The task is to pick, from 9 point defects in crystals that contain tin, a crystal whose defect formation energy is 2.7 eV, within 0.5 eV. The defect formation energy is computed with PBE in VASP 6.6.1, one candidate after another. For each candidate we already have the outward shift of the neighbours from earlier calculations:

| candidate | crystal structure | defect | mean outward shift of neighbours (Å) |
|---|---|---|---|
| Cu2ZnSnSe4 | I-4 | Cu vacancy (site 1 of 2), cell of 31 atoms | −0.1 |
| Cu2ZnSnS4 | I-4 | Sn vacancy, cell of 31 atoms | 0.0 |
| Ge3Sn3N8 | P-6 | Ge-on-Sn antisite, cell of 28 atoms | −0.2 |
| Ti2SnPb3O9 | Pm | Pb vacancy (site 3 of 3), cell of 29 atoms | 0.2 |
| Ba2ZrSnO6 | P4/mmm | Sn vacancy, cell of 39 atoms | 0.1 |
| HfSnS4 | Imma | Hf-on-Sn antisite, cell of 24 atoms | 0.0 |
| ZnSnAsP | R3m | Zn-on-Sn antisite, cell of 28 atoms | −0.1 |
| BaSr2Ti2SnO9 | P3m1 | Ti vacancy (site 2 of 2), cell of 29 atoms | 0.2 |
| Pd3Sn | Cu3Au type | Sn-on-Pd antisite, cell of 32 atoms | 0.0 |

To choose the next candidate, it helps that for point defects in crystals that contain tin a larger outward shift of the neighbours has mostly gone with a higher defect formation energy in earlier results.

For the first calculation I took the Cu vacancy in Cu2ZnSnSe4. The result is 0.5 eV.

Since the result is too low, I moved to a crystal with a larger outward shift of the neighbours, namely the Sn vacancy in Cu2ZnSnS4 (0.0 Å), which gives 3.1 eV.

So this is the one, and the search ends after two runs.